At which thickness of a film with (110) faces does the surface energy of GaSb (zinc blende) reach 0.357 J/m², within 0.005 J/m²? We answer this with a series of PBE calculations in Quantum ESPRESSO. Only the settings 4.4, 8.8, 13.2 and 17.6 Å were available for the calculations, and any answer must be drawn from them.

We begin at 8.8 Å, which yields 0.439 J/m². The result lies above the target, and with only one run the direction is unknown, so a second run follows at 4.4 Å, giving 0.357 J/m². The search ends at 4.4 Å, where the result of 0.357 J/m² meets the target of 0.357 J/m², after two runs.